This section determines the share of P replaced by Sb at which the formation energy of Al3In3As2P4 (Cm) reaches −0.16 eV/atom, within 0.01 eV/atom. The question is answered by calculations with PBEsol in VASP 6.6.1. Only the settings 0, 25, 50, 75 and 100 % are accessible to calculation.

An initial calculation at 50 % yields −0.23 eV/atom. This value is too low, and a single run does not indicate in which direction to proceed. A second run is therefore made at 75 %, giving −0.16 eV/atom. The result is therefore close enough to the target of −0.16 eV/atom, and the search ends after two runs.